The target is a volume per atom of 21.105 Å³ for Ca6GeSnO2 (P4/mmm), within 0.060 Å³. The corresponding biaxial strain in the (001) plane is located by a sequence of PBEsol calculations in VASP 6.6.1. Within the present scheme, calculations are possible exclusively at -1.2, 0, +1.2 and +2.4 %.

Starting at −1.2 %, the calculation returns 20.767 Å³. The current value is too low. It is known that stretching a crystal usually gives it more volume. The search therefore moves to 0 %, which yields 21.138 Å³. This value meets the target of 21.105 Å³ within the tolerance, and no further run is needed.